## Determining the biaxial strain in the (11-20) plane needed for a given band gap of Zn2SeS (P3m1)

Here the aim is to adjust the biaxial strain in the (11-20) plane until the band gap of Zn2SeS (P3m1) comes within 0.02 eV of 1.00 eV. Each run is a calculation with AM05 in Quantum ESPRESSO. The geometry of each crystal was fixed in advance by a relaxation with r2SCAN. It should be kept in mind that runs are possible at 0, +1, +2 and +3 % and at no other settings.

We begin at 0 % and obtain 1.40 eV. Since the first run sat at the edge of the available settings and its value was too high, the remaining settings all lie on one side. Of these, +2 % is tried next and gives 1.14 eV. If we draw a straight line through the last two runs, it meets the target at roughly +3.1 %. We therefore take the nearest available setting, +3 %, and obtain 1.00 eV. Since this value is close enough to the target of 1.00 eV, the search is complete. It took three runs.